The question was which of 14 crystals of space group P-3m1 has a density of 5.411 g/cm³, within 0.300 g/cm³. The density was calculated with PBEsol in the unnamed plane-wave code, for one candidate at a time. The following table lists the mean atomic mass of each candidate, as already known:

```
candidate   mean atomic mass (u)
HfNb2                      121.4
K2PdC2                      41.7
SiGe3                       61.5
BaCaLi2Bi2                 101.5
Y2Se3                       82.9
LaAl2As2                    68.5
Al3Cu2                      41.6
In3Ni2                      92.4
Cu3AuSn4                   107.8
Cd3SeS2                     80.1
WMo2                       125.2
YTi2Si2                     48.2
EuZn2As2                    86.5
LaAl2BiO6                   49.8
```

For crystals of space group P-3m1, a higher mean atomic mass has been found in earlier results to go mostly with a higher density. The choice was guided by this.

The search was started with BaCaLi2Bi2, which gave 5.937 g/cm³. Too high a result was obtained, and the next candidate, EuZn2As2, was picked for its lower mean atomic mass of 86.5 u. Its result is 6.914 g/cm³. Against the rule of thumb, EuZn2As2 took the result further from the target. Evidently the mean atomic mass is not the only thing that matters, and the search went on. To bring the result down, LaAl2As2 was taken next, as its mean atomic mass of 68.5 u is lower. It gave 5.163 g/cm³. This lies within the tolerance, and the search was stopped after three runs, with this crystal as the result.